# Finding the strain along [100] under uniaxial stress that gives Ta2O5 (Pmmn) a target band gap

Using HSE06 in VASP 6.6.1, I searched for the strain along [100] under uniaxial stress that gives Ta2O5 (Pmmn) a band gap of 3.601 eV, within 0.005 eV. The geometries used here had been relaxed with PBEsol in advance. I could only run the calculations at -1, -0.5, 0, +0.5 and +1 %.

At 0 %, the first result is 3.578 eV. The value is too low. With only one run the direction is unknown, so I try -0.5 % next, which gives 3.603 eV. With this, the search is done. The result is within the tolerance, and it took two runs.